Screening crystals with the zinc-blende structure for a target minimum direct gap

The task is to identify which of 10 crystals with the zinc-blende structure has a minimum direct gap of 1.916 eV, within 0.060 eV. The minimum direct gap is calculated with PBEsol in GPAW, one candidate at a time. The geometries were taken from an earlier relaxation with PBE.

For all candidates, the mean atomic mass is available in advance, as shown below.

| candidate | mean atomic mass (u) |
|---|---|
| HfC | 95.3 |
| AlSb | 74.4 |
| GaN | 41.9 |
| ZnSe | 72.2 |
| ZnS | 48.7 |
| SiSn | 73.4 |
| BN | 12.4 |
| ZnO | 40.7 |
| RuSi | 64.6 |
| GaP | 50.3 |

The choice of candidates is guided by earlier results for crystals with the zinc-blende structure, in which a higher mean atomic mass mostly accompanies a smaller minimum direct gap. The first calculation, for RuSi, gives 0.437 eV. As the result falls short of the target, the next candidate should have a lower mean atomic mass. GaP, at 50.3 u, is chosen and yields 1.579 eV. According to a linear estimate based on the last two results, the target corresponds to a mean atomic mass of about 46.1 u. ZnS, at 48.7 u, is the closest candidate remaining and gives 1.880 eV. It is thus the crystal that was sought, and the search ends here.